The target was a mean nearest-neighbour distance of 2.736 Å, within 0.030 Å. The candidates were 13 crystals of space group I-42m. I calculated one at a time, with r2SCAN in the unnamed plane-wave code. These are the known mean atomic masses of the candidates:

<table>
<tr><th>candidate</th><th>mean atomic mass (u)</th></tr>
<tr><td>Ag3PS4</td><td>60.4</td></tr>
<tr><td>SrZrAl2O6</td><td>32.9</td></tr>
<tr><td>AlCd2AuSe4</td><td>95.6</td></tr>
<tr><td>Be3CdO4</td><td>25.4</td></tr>
<tr><td>Zr3GeO8</td><td>39.5</td></tr>
<tr><td>SrZr2PbO6</td><td>57.3</td></tr>
<tr><td>GaCd2CuS4</td><td>60.8</td></tr>
<tr><td>TlAgHg2Te4</td><td>153.0</td></tr>
<tr><td>Mg2AlAuTe4</td><td>97.9</td></tr>
<tr><td>KNa2SbS4</td><td>41.9</td></tr>
<tr><td>Si3Ge4Sn</td><td>61.7</td></tr>
<tr><td>AlGaCu2S4</td><td>44.0</td></tr>
<tr><td>Ga4CN2O</td><td>41.9</td></tr>
</table>

Among crystals of space group I-42m, a higher mean atomic mass mostly goes with a larger mean nearest-neighbour distance. That guides the choice here.

SrZr2PbO6 came first, with a result of 2.202 Å. The result was below the target. So I went to a higher mean atomic mass and chose AlCd2AuSe4 (95.6 u). That gave 2.494 Å. Too low. Next was Mg2AlAuTe4, with a higher mean atomic mass of 97.9 u. The result was 2.690 Å. That falls short. A crystal with a higher mean atomic mass should help, so I ran TlAgHg2Te4, whose mean atomic mass is 153.0 u. It gave 2.814 Å. I stopped the search after four runs. We were aiming at 2.736 Å, and the crystal did not turn up. From the results and the search rule, its mean atomic mass should be between 97.9 u and 153.0 u. There is no untried candidate in that range. The nearest result was for Mg2AlAuTe4, at 2.690 Å.